# Screening crystals that contain silicon for a wanted minimum direct gap

Here the search is over 8 crystals that contain silicon for a minimum direct gap of 1.45 eV, allowing 0.20 eV. The calculations are done one at a time with r2SCANh in VASP. The atomic positions and cell shapes were taken from a prior HSE06 relaxation. The table below lists the mean atomic mass of each candidate, which is known in advance.

```
candidate,structure,mean atomic mass (u)
Sr3SiO,Imma,61.39
Cu2HgSiS4,I-42m,60.50
HfSiO4,F-43m,45.10
Ru4Si3Ge,R3,70.15
SiC,P6_3mc,20.05
SiGe,P6_3mc,50.36
TiSiO4,F-43m,23.32
Si3Sn3N8,Pm,39.46
```

Earlier results for crystals that contain silicon suggest that a higher mean atomic mass usually goes with a smaller minimum direct gap, and we use that to guide the choice. The first candidate is Sr3SiO, with a minimum direct gap of 0.75 eV. Since the result is too low, I moved to a crystal with a lower mean atomic mass, namely Cu2HgSiS4 (60.50 u), which gives 1.40 eV. That is within tolerance, so this crystal is the answer to the search.